Adjustment of thickness of a film with (001) faces to reach a target mean nearest-neighbour distance in CoGe (P2_13)

To establish the thickness of a film with (001) faces that gives CoGe (P2_13) a mean nearest-neighbour distance of 2.373 Å, within 0.001 Å, a series of PBE calculations is run in GPAW. Calculations are available only at 4.6, 7, 9.3 and 11.6 Å.

Initially, a run is made at 4.6 Å. It returns 2.352 Å. A value that is too low at the very edge of the range leaves only one direction open. Accordingly, 7 Å is tried next, with a result of 2.360 Å.

The change was in the right direction, though insufficient. Continuing further, a run at 9.3 Å gives 2.366 Å. The last step moved the value in the right direction but not far enough. The next run is at 11.6 Å, further along, and gives 2.373 Å. The result meets the target of 2.373 Å within the tolerance, so the search stops after four runs.